Band gap of Rb2CuSbCl6 (P-3m1) as a function of pressure

For Rb2CuSbCl6 (P-3m1), the pressure is varied until the band gap is within 0.01 eV of 1.67 eV. All runs use PBEsol in VASP. The permitted settings are 0, 1.5, 3, 4.5 and 6 GPa. No other values can be requested.

At 0 GPa, the first calculation yields 1.83 eV. After the first run, at a boundary setting, the value exceeded the target. The search continues on the one remaining side with 3 GPa, which yields 1.71 eV. The last two runs, joined by a straight line, give an estimate of 4.0 GPa. At 4.5 GPa, the nearest setting available, the result is 1.68 eV. The result matches 1.67 eV within the tolerance. The search ends after three runs.